For GeSb2Te2Se2 (single layer), we look for the strain along a shortest lattice vector under uniaxial stress at which the mean nearest-neighbour distance equals 2.8359 Å to within 0.0005 Å. Each run uses PBEsol in VASP. Calculations can be done at 0, +0.75, +1.5 and +2.25 % only, which sets the resolution of the answer.

The first run, at 0 %, gives 2.8432 Å. Run one was made at the edge of the available settings. Its value was too high, which leaves settings on one side only. Setting +0.75 % comes next and gives 2.8395 Å. The straight line through the last two results meets the target at roughly +1.48 %. Running at the nearest setting, +1.5 %, gives 2.8359 Å. This is within the tolerance, so the search stops here.